To find out at which biaxial strain in the (001) plane the band gap of In6AsP5 (C222) equals 0.43 eV to within 0.02 eV, a series of PBE+D3(BJ) calculations was run in CP2K. For the structures, I used geometries that had been relaxed earlier with PBEsol. Only the settings 0, +1, +2 and +3 % were available for the runs.

Starting at 0 %, the calculation returns 0.48 eV. Run one used an end setting and came out too high. That leaves settings on one side only. Next is +2 %, which gives 0.26 eV. The target lies between the results at 0 % and +2 %, so the next run was made at +1 %, between the two, and it gives 0.37 eV. Neither 0 % nor +1 % meets the tolerance, although the target of 0.43 eV lies between their results and the two settings are neighbours. The closest result is 0.48 eV, from 0 %. Drawing a straight line between both results gives about +0.5 % for the target.